Here we search for the biaxial strain in its plane that gives TiSn2S6 (single layer) an ionisation energy of 6.348 eV, within 0.010 eV. Each run is a calculation with LDA in VASP. One practical point before we go on: calculations can be done only at -1.5, -0.75, 0, +0.75 and +1.5 %.

The first run, at -0.75 %, gives 6.414 eV.

That is too high, and one run alone does not tell us which way to go, so we make a second run at 0 %. It gives 6.476 eV.

A straight line through the last two runs reaches the target at about -1.55 %. The nearest setting available is -1.5 %, and it gives 6.349 eV.

We have hit the target of 6.348 eV closely enough, so no more runs are needed. In total the search took three runs.